**A search over biaxial strain in the (0001) plane for a target density of C (P6_3/mmc)**

At which biaxial strain in the (0001) plane does C (P6_3/mmc) have a density of 2.30 g/cm³, within 0.01 g/cm³? We answer this question with optB88-vdW calculations in VASP 6.6.1. Our runs are limited to the settings -1, -0.5, 0, +0.5 and +1 %.

We start at 0 % and obtain 2.27 g/cm³. So far the result is too low. We know that stretching a crystal usually lowers its density. This points to -1 %, which yields 2.32 g/cm³.

The last two runs suggest, by a straight line, that the target lies at about -0.60 %. We therefore run at -0.5 %, the closest available choice, and get 2.30 g/cm³. Since the value is within the tolerance, the search ends.